**Searching films with (010) faces for a wanted ionisation energy**

Here we search 14 films with (010) faces for an ionisation energy of 6.069 eV. The tolerance is 0.100 eV. We calculate one candidate after the other with r2SCAN in GPAW 26.7.0.

First, the band gap of every candidate. Earlier calculations give these values:

| candidate | crystal structure | film | band gap (eV) |
|---|---|---|---|
| PbSO3(010) | P2_1/m | 5.3 Å | 3.73 |
| ZnSnAsP(010) | Cc | 4.1 Å | 1.21 |
| GaIn2SbAs2(010) | Imm2 | 6.4 Å | 0.48 |
| HfSiO4(010) | Cmmm | 16.4 Å | 2.06 |
| CaCl2(010) | Pnnm | 16.0 Å | 5.84 |
| AlB2N3(010) | Cc | 8.0 Å | 2.99 |
| B3SbAs2(010) | Imm2 | 20.9 Å | 0.17 |
| SiGe5(010) | Imm2 | 6.1 Å, H-capped | 1.66 |
| Ge2SiN4(010) | P2_1/m | 6.0 Å | 1.78 |
| Si3Ge(010) | Pmc2_1 | 13.4 Å, H-capped | 0.89 |
| SnSiO4(010) | P2_12_12 | 9.8 Å | 2.53 |
| Al2GaAs3(010) | Imm2 | 12.2 Å | 1.38 |
| BaSnS2(010) | P2_1/c | 18.1 Å | 2.17 |
| ZnHg2Te3(010) | Imm2 | 20.6 Å | 0.73 |

Among films with (010) faces, a larger band gap mostly goes with a higher ionisation energy, according to earlier results. That helps us pick the next candidate.

The first candidate is CaCl2(010). Its ionisation energy comes out as 8.145 eV. We are above the target. So we look for a smaller band gap. AlB2N3(010), at 2.99 eV, gives 5.462 eV. A linear estimate through the last two points gives a band gap of about 3.63 eV. Among the remaining crystals, PbSO3(010) is nearest (3.73 eV). We get 6.366 eV. After three runs, the search stops here without a match. The results so far, read together with the rule that guided the search, put the wanted band gap between 2.99 eV and 3.73 eV. None of the untried candidates falls in that range. The closest result was for PbSO3(010), at 6.366 eV.